**Determination of the pressure that yields a target change in volume per atom in MgSnN2 (R3m)**

For MgSnN2 (R3m), the pressure is sought at which the change in volume per atom comes to −4.8 %, with a tolerance of 0.3 %. The runs are WC calculations performed in Quantum ESPRESSO. Runs can be performed at 2.5, 5, 7.5 and 10 GPa and at no other settings.

The initial run is made at 10 GPa and yields −6.8 %. The search began at an extreme of the available settings. The value obtained there was too low, which leaves only settings on one side. Of these, 5 GPa is taken next and gives −3.8 %. Linear estimation from the last two results places the target near 6.7 GPa. The closest setting available is 7.5 GPa, where the value is −5.4 %. Between 5 GPa and 7.5 GPa, two neighbouring settings, the result passes through the target value of −4.8 %, yet neither setting gives a result within the tolerance. 7.5 GPa is the closer of the two, with −5.4 %. By linear interpolation, the target would be reached at about 6.6 GPa.